## Which of the crystals that contain lead reaches a given minimum direct gap

The question here is which of 8 crystals that contain lead reaches a minimum direct gap of 0.514 eV, within 0.100 eV. Candidates are calculated one after the other with HSE06, using VASP 6.6.1. The crystal structures had been relaxed with r2SCAN before these calculations were made.

For every candidate, the mean atomic mass is already known. It is given in the following table.

| candidate | structure | mean atomic mass (u) |
|---|---|---|
| Pb4TeSe2S | P4/mmm | 143.3 |
| HgPbSeS | Pmm2 | 129.7 |
| ZrTiPb2O6 | Amm2 | 64.9 |
| ZrTi2Pb3O9 | Cm | 63.5 |
| Si5Ge6Pb | Cm | 65.3 |
| Sc2TiPbO6 | R32 | 44.1 |
| Ge3PbO8 | Immm | 46.1 |
| SrPbTe2 | R-3m | 137.5 |

Within crystals that contain lead, previous results show an opposite trend between the two properties: as the mean atomic mass increases, the minimum direct gap mostly decreases. The next candidate is chosen with this in mind. First, ZrTi2Pb3O9 is calculated. Its minimum direct gap is 3.918 eV. To bring the result down, the search picks a crystal with a higher mean atomic mass: Pb4TeSe2S (143.3 u). It gives 0.565 eV. This crystal fits the search, and no further candidates are needed.